## The Debye temperature of crystals of four elements: locating a chosen value

One at a time, 10 crystals of four elements are calculated with r2SCAN in the unnamed plane-wave code until one shows a Debye temperature of 370.1 K, within 10.0 K.

For each candidate, earlier calculations give the volume per atom shown in the table.

| candidate | volume per atom (Å³) |
|---|---|
| ZrHf2TiN4 (I-4m2) | 11.282 |
| Ba3Na3BiP2 (P-6) | 31.415 |
| Al2InAs2P (P3m1) | 23.804 |
| MgGaInS4 (R3m) | 21.606 |
| Al2GaInP4 (Pm) | 21.685 |
| Au2HgSiTe4 (I-42m) | 30.962 |
| K4CdAsP (R3m) | 37.264 |
| LiTa2AgO6 (R32) | 11.476 |
| AlB2SbAs2 (P3m1) | 18.282 |
| In2Ag2TeSe3 (Fmm2) | 29.418 |

Since earlier results for crystals of four elements show a larger volume per atom mostly going with a lower Debye temperature, the candidates are chosen accordingly. The first candidate is LiTa2AgO6, and its Debye temperature comes out as 459.9 K. Too high a result calls for a larger volume per atom, and AlB2SbAs2, with 18.282 Å³, gives 481.1 K. The result for AlB2SbAs2 went the wrong way, which shows that the volume per atom is not the only thing that counts. The search continues from here. With the result above the target, Al2InAs2P is chosen for its larger volume per atom of 23.804 Å³. It gives 363.8 K. The crystal thus meets the target within the tolerance, and the search ended.